## Search among crystals of space group Pm-3m by bulk modulus

Which of 11 crystals of space group Pm-3m has a bulk modulus of 100.92 GPa, within 5.00 GPa, is determined by calculating the bulk modulus for one candidate at a time with LDA in VASP. Listed below is the volume per atom of every candidate, as known from earlier calculations.

| candidate | volume per atom (Å³) |
|---|---|
| LaY3Se4 | 23.700 |
| Sc4C3N | 11.829 |
| S | 16.240 |
| Sb | 28.328 |
| Hf4CN3 | 11.334 |
| Y4Se3S | 21.890 |
| Sn3PbS4 | 23.585 |
| Te | 30.958 |
| Y3InN4 | 13.674 |
| Se | 21.296 |
| Mg8Si3Ge | 20.607 |

For crystals of space group Pm-3m, earlier results indicate that the bulk modulus is mostly lower where the volume per atom is larger. Candidates are chosen accordingly.

Calculation of the first candidate, Y3InN4, yields 178.26 GPa. As the last value lies above the target, Mg8Si3Ge, with a larger volume per atom of 20.607 Å³, follows. It yields 58.67 GPa. A linear estimate from the last two results places the target at a volume per atom near 18.158 Å³. The closest remaining candidate is S, at 16.240 Å³, which yields 102.09 GPa. The target of 100.92 GPa is met, so this is the crystal that was looked for.